Goal for Sc2Ga2InN5 (R3m): find the pressure that gives a lattice parameter a of 3.1689 Å, to within 0.0020 Å. Runs are done in MACE at the MACE-MPA-0 level. Runs can be done only at 0, 1.5, 3 and 6 GPa.

Beginning with 3 GPa, the value comes out at 3.1520 Å. So far the value is too low. Known from physics: pressure usually shortens the lattice parameters. Next run uses 1.5 GPa and gives 3.1598 Å. Straight-line estimate: −0.2 GPa. The run at 0 GPa, nearest to it, yields 3.1679 Å. Target reached, and the search ends after three runs.